Searching crystals that contain cobalt for a target longitudinal speed of sound

Which of 12 crystals that contain cobalt has a longitudinal speed of sound of 4.46 km/s, to within 0.04 km/s? We calculate the longitudinal speed of sound one candidate at a time with EAM in LAMMPS. From earlier calculations, the candidates have the following mean nearest-neighbour distances.

```
candidate   structure  mean nearest-neighbour distance (Å)
CoCu2       CdI2 type                                2.532
CoNi6Pt        P4/mmm                                2.489
Fe5CoNi4         C2/m                                2.512
CoPdPt           Imm2                                2.637
TiTaCo2        P4/mmm                                2.646
Co3Pd2          P-3m1                                2.546
Fe7Co            C2/m                                2.469
Fe2Co2NiPt       Amm2                                2.442
Co2CuAg3         P2/m                                2.636
CoPt        NiAs type                                2.609
CoNi3Ag4          R3m                                2.659
CoAg3           P-6m2                                2.721
```

Earlier results for crystals that contain cobalt show that those with a larger mean nearest-neighbour distance mostly have a lower longitudinal speed of sound. This guides the choice of candidates.

Our first choice is Fe2Co2NiPt, with a result of 4.98 km/s.

The result is above the target. Next is CoCu2, with a larger mean nearest-neighbour distance of 2.532 Å, which gives 4.84 km/s.

This is too high, so we go to a crystal with a larger mean nearest-neighbour distance: CoPt, whose mean nearest-neighbour distance is 2.609 Å. It gives 4.43 km/s.

So this is the crystal that matches the target of 4.46 km/s, and the search ends.